# Search among films that contain selenium for a given electron affinity

Which of 8 films that contain selenium has an electron affinity of 3.92 eV, within 0.01 eV? Runs with PBE+D3 in CP2K test one candidate at a time. Before these calculations, the structures had been relaxed with PBEsol.

The band gap of every candidate is known from earlier calculations:

| candidate | crystal structure | film | band gap (eV) |
|---|---|---|---|
| Zn2Cd2TeSe3(010) | Cm | 6.3 Å | 1.86 |
| CdHgTeSe(11-20) | R3m | 6.7 Å | 1.14 |
| Hg2SeS(11-20) | P3m1 | 4.3 Å | 1.58 |
| Zn2SeS(11-20) | P3m1 | 7.8 Å | 2.48 |
| Mg2Zn2Se3O(11-20) | – | 8 Å, O at the surface | 1.67 |
| MgZnSe2(11-20) | – | 8 Å, Se at the surface | 2.29 |
| InCuSe2(110) | I-42d | 4.1 Å | 1.31 |
| Cd2TeSe(11-20) | R3m | 6.7 Å | 1.52 |

The choice uses a trend seen before in films that contain selenium. Crystals of this kind with a larger band gap mostly have a smaller electron affinity.

1. The first candidate, Mg2Zn2Se3O(11-20), gives 3.75 eV.
2. The result is too low. Next is a crystal with a smaller band gap: CdHgTeSe(11-20), with 1.14 eV. It gives 3.99 eV.
3. A linear estimate places the target near a band gap of 1.29 eV. The next candidate is InCuSe2(110) (1.31 eV), the closest of those remaining, with a result of 3.92 eV.

It matches 3.92 eV within the tolerance. The search ends with this crystal.